The task is to find which of 11 films that contain tellurium has an electron affinity of 3.87 eV, within 0.04 eV. The electron affinity is calculated for one candidate at a time with PBE in Quantum ESPRESSO 7.5. Values of band gap for each candidate, from earlier calculations, are listed below.

```
candidate	crystal structure	film	band gap (eV)
SrTe2(001)	Pa-3	4.0 Å	1.4
Sc2Te2Se(11-20)	P-6m2	4.4 Å	0.4
CdPbTe2(11-20)	R-3m	4.5 Å	1.1
Cd4Te3Se(010)	Cm	6.9 Å	1.7
Zn5Te2SeS2(010)	Imm2	4.1 Å	1.7
Ge2SnTe2Se(11-20)	P3m1	4.2 Å	0.8
Hg5Te2Se2S(11-20)	R3m	4.5 Å	1.2
CsLiTeO4(100)	I-4	9.1 Å	2.7
BeCdHgTe3(11-20)	P3m1	8.9 Å	1.2
CdSn2Te3(10-10)	P-3m1	7.8 Å	0.5
Zn4TeSe2S(11-20)	P3m1	4.1 Å	2.8
```

Among films that contain tellurium, a larger band gap has mostly been found together with a smaller electron affinity in earlier results. This trend is used to select candidates.

The search starts with Ge2SnTe2Se(11-20), which gives 3.94 eV.

The result exceeds the target. The next candidate has a larger band gap: CdPbTe2(11-20) (1.1 eV), which gives 3.87 eV.

The crystal therefore matches the target, and no further candidates are needed.